Finding a crystal with a set formation energy among crystals that contain silver

Among 14 crystals that contain silver, I am looking for one with a formation energy of -0.4231 eV/atom, within 0.1000 eV/atom. I calculate the formation energy one candidate at a time with PBE in the unnamed code.

The following table lists the known mean atomic mass for each candidate.

```json
[
  {"candidate": "AgRe", "structure": "CsCl type", "mean atomic mass (u)": 147.04},
  {"candidate": "CoAg", "structure": "R-3m", "mean atomic mass (u)": 83.40},
  {"candidate": "ZrAg2", "structure": "I4/mmm", "mean atomic mass (u)": 102.32},
  {"candidate": "Li4CuAgSb2", "structure": "R3m", "mean atomic mass (u)": 55.34},
  {"candidate": "CaAgAs", "structure": "P-62m", "mean atomic mass (u)": 74.29},
  {"candidate": "InAgSe2", "structure": "I-42d", "mean atomic mass (u)": 95.16},
  {"candidate": "K2AgF4", "structure": "Cmmm", "mean atomic mass (u)": 37.44},
  {"candidate": "Co10Ag3Pd", "structure": "Pm", "mean atomic mass (u)": 72.81},
  {"candidate": "InAgSnO4", "structure": "Pmc2_1", "mean atomic mass (u)": 57.91},
  {"candidate": "Sc2Nb2AgAu", "structure": "Cm", "mean atomic mass (u)": 96.76},
  {"candidate": "Ag2Pt3Ru5", "structure": "Cmmm", "mean atomic mass (u)": 130.63},
  {"candidate": "Al3Ag2", "structure": "P-3m1", "mean atomic mass (u)": 59.34},
  {"candidate": "CuAg5Sn2", "structure": "Pmm2", "mean atomic mass (u)": 105.04},
  {"candidate": "KTa2AgO6", "structure": "P4/mmm", "mean atomic mass (u)": 60.49}
]
```

For crystals that contain silver, the formation energy is mostly higher where the mean atomic mass is higher, according to earlier results. This guided my choice. Starting with Co10Ag3Pd, I get 0.2291 eV/atom for the formation energy. The value is above the target. I therefore chose Li4CuAgSb2, with its lower mean atomic mass of 55.34 u, and got -0.4395 eV/atom. This crystal is the one that matches the target of -0.4231 eV/atom, so the search is complete.